Selecting among crystals that contain indium by formation energy

The runs below search 10 crystals that contain indium for one with a formation energy of -0.307 eV/atom, within 0.070 eV/atom. Candidates are taken in turn, and each is calculated with HSE06 in VASP 6.6.1.

Earlier calculations supply the mean nearest-neighbour distance of the candidates, and the table below gathers these values.

| candidate | mean nearest-neighbour distance (Å) |
|---|---|
| Sc2In2P3F3 (C2) | 2.26 |
| AlInO3 (R3c) | 1.93 |
| Ga3InAs4 (Pm-3m) | 2.72 |
| In2CuAsSe2 (I-4m2) | 2.54 |
| ZnIn2SeS3 (Cm) | 2.41 |
| InCdAgSe3 (Cc) | 2.60 |
| In3Ru (P4_2/mnm) | 2.66 |
| Al3Ga2InAs6 (P3m1) | 2.47 |
| MgIn2O4 (spinel) | 2.07 |
| Mg2InAgSe4 (I-42m) | 2.59 |

Among crystals that contain indium, earlier results indicate that a larger mean nearest-neighbour distance mostly goes with a higher formation energy, so the search was steered by the mean nearest-neighbour distance of each candidate.

1. The search begins with Mg2InAgSe4, and the calculation gives -0.986 eV/atom.
2. Being below the target, this calls for a larger mean nearest-neighbour distance. The next candidate is therefore Ga3InAs4, whose mean nearest-neighbour distance of 2.72 Å leads to -0.026 eV/atom.
3. The last two results, joined by a straight line, point to a mean nearest-neighbour distance of about 2.68 Å. Since In3Ru comes nearest among those left, with 2.66 Å, it is calculated next and gives -0.294 eV/atom.

That result matches the target of -0.307 eV/atom, so this crystal is the one that was sought.